### Adjustment of share of Ru replaced by Co to reach a set lattice parameter a for Ru (hcp)

The question was at which share of Ru replaced by Co the lattice parameter a of Ru (hcp) would be 2.719 Å, with a tolerance of 0.001 Å. It was answered by runs with PBE in Quantum ESPRESSO. Only the settings 0, 2.78, 4.17 and 6.25 % were open to calculation.

A first calculation at 4.17 % yielded 2.711 Å. The result fell short of the target, but one run alone did not indicate the direction. A second run at 6.25 % gave 2.708 Å. With the change in the wrong direction, the search went to the other side, to 2.78 %. The result was 2.714 Å. The last step had gone the right way but not far enough, so the next run was made further on, at 0 %. It gave 2.719 Å. With this value inside the tolerance, the search was complete after four runs.

Each of the runs described above appears in the table below, in the order in which it was made.

| share replaced (%) | a (Å) |
|---|---|
| 4.17 | 2.711 |
| 6.25 | 2.708 |
| 2.78 | 2.714 |
| 0 | 2.719 |